From a set of 8 crystals that contain antimony, a crystal with an effective hole mass of 0.769 mₑ, within 0.050 mₑ, is to be found by successive r2SCAN calculations with VASP. The band gap of each candidate, as known from earlier calculations, is listed in the following table.

| candidate | structure | band gap (eV) |
|---|---|---|
| AlGaIn2Sb4 | P-4m2 | 0.4 |
| CsMgSb | P4/nmm | 1.2 |
| CaSbAsO6 | P312 | 3.8 |
| AlGa4SbAs4 | Cm | 0.7 |
| AlIn3SbAsP2 | Cm | 0.6 |
| PbSb2S3O3 | Cm | 2.2 |
| AlGa3SbAs3 | R3m | 0.7 |
| LaPtSb | half-Heusler | 0.3 |

Among crystals that contain antimony, a larger effective hole mass has mostly been found together with a larger band gap in earlier work. The selection is guided accordingly.

For AlGaIn2Sb4, chosen as the starting candidate, the effective hole mass is found to be 0.073 mₑ. The result lies below the target, and the next candidate is therefore CsMgSb, whose band gap is larger at 1.2 eV. A value of 0.547 mₑ is obtained. Since this result is too low, a crystal with a larger band gap is selected next: PbSb2S3O3, with 2.2 eV, which gives 1.255 mₑ. The wanted crystal could not be located among the candidates examined. It is inferred from the results and the governing rule that its band gap lies between 1.2 eV and 2.2 eV, a range in which no untried candidate is found. Across the three runs performed, the closest value, 0.547 mₑ, was computed for CsMgSb.